The density of LiLaVAs2 (Pmmm) depends on the biaxial strain in the (100) plane. Which biaxial strain in the (100) plane gives 5.77 g/cm³, within 0.02 g/cm³? PBEsol calculations in GPAW are used to find out. Runs are available only at 0, +1.2, +2.4 and +3.6 %.

The search starts at 0 %. The result is 6.01 g/cm³. The value so far is too high. Since stretching a crystal usually lowers its density, the next setting is +1.2 %. It gives 5.92 g/cm³. By a straight line through the last two results, the target lies near +3.2 %. So the next run is at +3.6 %. It gives 5.74 g/cm³. The results at +1.2 % and +3.6 % bracket the target. The next run is at +2.4 %, which lies between. Result: 5.83 g/cm³. Result: no setting found. The target, 5.77 g/cm³, sits between the values for the neighbouring settings +2.4 % and +3.6 %. +3.6 % is nearest with 5.74 g/cm³. A linear estimate places 5.77 g/cm³ at about +3.2 %.